The volume per atom of Ti2AlCuO6 (R3) depends on the strain along [1-100] under uniaxial stress. The aim is a value of 10.015 Å³, within 0.005 Å³. The runs use PBE in the unnamed plane-wave code. Calculations are available only at -3, -2, -1 and 0 %.

The search starts at 0 %. The result is 10.050 Å³. A result that is too high calls for a change of setting. The change is chosen because stretching a crystal usually gives it more volume. -1 % is taken next. It yields 10.018 Å³. This is within the tolerance. The search ends here.